We look for a crystal with a maximum zone-centre phonon frequency without LO shift of 630 cm⁻¹, within 20 cm⁻¹, among 12 crystals that contain magnesium. Each candidate is calculated separately with PBE, using VASP 6.6.1. Previous calculations supply the mean nearest-neighbour distance of all candidates, as shown in the table below.

```
candidate    structure  mean nearest-neighbour distance (Å)
MgCuS2           P-4m2                                 2.34
MgCdSe2           P3m1                                 2.62
Mg5Se3S2         I-4m2                                 2.52
Mg2TiGeO6           R3                                 1.92
MgGeN2          Pna2_1                                 1.93
Mg2ZnTe2S         P3m1                                 2.60
Li3Mg2            C2/m                                 2.94
Mg2BeAsP          P3m1                                 2.50
LiMg           WC type                                 3.11
MgZrF6           Fm-3m                                 2.01
MgTe       zinc blende                                 2.82
MgGe2TeO6        Fm-3m                                 2.10
```

In earlier results for crystals that contain magnesium, candidates with a larger mean nearest-neighbour distance have mostly had a lower maximum zone-centre phonon frequency without LO shift. This is used here to narrow the choice.

1. Starting with MgTe, we obtain 230 cm⁻¹.
2. Since the last result is too low, MgZrF6 is chosen next for its smaller mean nearest-neighbour distance of 2.01 Å. The calculation gives 634 cm⁻¹.

Its result matches the target of 630 cm⁻¹ within the tolerance, so the search stops after two runs with this crystal.